### Screening crystals of space group Imm2 for a chosen Grüneisen parameter

The question here is which of 12 crystals of space group Imm2 has a Grüneisen parameter of 0.56, within 0.01. We calculate the Grüneisen parameter one candidate at a time with PBEsol in VASP 6.6.1. The table below lists the Debye temperature for each candidate, taken from earlier calculations.

```
candidate  elastic Debye temperature (K)
AlIn2Sb3                          218.62
Al3Sb2P                           331.06
AlGaInAs3                         304.46
Cd2HgS3                           196.73
Ga2InP3                           376.69
In3Sb2P                           218.85
Ga3AsP2                           395.19
Al2BP3                            631.94
Sc3AlN4                           648.09
Al2InSb3                          246.32
Ga2InSb3                          229.44
AlB2P3                            787.84
```

For crystals of space group Imm2, earlier results suggest that a higher Debye temperature mostly goes with a larger Grüneisen parameter. That tells us which candidate to try. We start with AlIn2Sb3, and its Grüneisen parameter comes out as 0.53. As the result falls short of the target, Al2InSb3, with a higher Debye temperature of 246.32 K, is calculated next and gives 0.51. With Al2InSb3 we actually got further from the target, which the rule of thumb didn't predict. Clearly the Debye temperature doesn't decide everything. As the result falls short of the target, AlGaInAs3, with a higher Debye temperature of 304.46 K, is calculated next and gives 0.56. This is the crystal we were looking for, so the search ends here.